# A search over strain along [111] under uniaxial stress for the wanted transverse strain of Rb2AgBiBr6 (Fm-3m)

The goal is a transverse strain of 0.763 % for Rb2AgBiBr6 (Fm-3m), within 0.080 %. We look for the strain along [111] under uniaxial stress that gives it. The runs use PBEsol in GPAW. There are runs at -2, -1, +1 and +2 %. Those are the only settings we can use.

Start with +1 %. The value comes out at -0.393 %. Right now we are too low. From physics, a crystal that is stretched in one direction usually shrinks across it. So the next run should use -2 %. That run gives 0.810 %. This is close enough to 0.763 %. We are done, after two runs.